### A search among films that contain nickel for a wanted density of states near the Fermi level

Calculations with PBE in Quantum ESPRESSO 7.5 are used to search 9 films that contain nickel. The target is a density of states near the Fermi level of 1.111 states/eV per atom, with a tolerance of 0.020 states/eV per atom. One candidate is calculated at a time. The table below gives the mean nearest-neighbour distance of each candidate, taken from earlier calculations.

| candidate | crystal structure | film | mean nearest-neighbour distance (Å) |
|---|---|---|---|
| LiNiO2(001) | I4_1/amd | 6.3 Å | 1.9398 |
| MnFeNiPd(100) | Ama2 | 4.3 Å | 2.4327 |
| Al2NiPt(100) | Pmn2_1 | 4.1 Å | 2.4878 |
| FeNi(10-10) | R-3m | 5.1 Å | 2.4501 |
| Fe3Ni2(100) | C2/m | 5.8 Å | 2.3676 |
| NiPdB(100) | Pmn2_1 | 7.7 Å | 1.9887 |
| LaNiBN(001) | P4/nmm | 7.5 Å | 1.9261 |
| NiRu(11-20) | R-3m | 7.9 Å | 2.4918 |
| MnGaNi2(100) | I4/mmm | 5.7 Å | 2.4783 |

We draw on earlier results for films that contain nickel. In these, a larger mean nearest-neighbour distance usually comes with a higher density of states near the Fermi level. The search is guided accordingly.

A first calculation, for NiPdB(100), gives a density of states near the Fermi level of 0.516 states/eV per atom.

Too low. We move to a larger mean nearest-neighbour distance and select Fe3Ni2(100), with 2.3676 Å. There the value is 1.112 states/eV per atom.

The result matches the target of 1.111 states/eV per atom. This crystal is the one sought.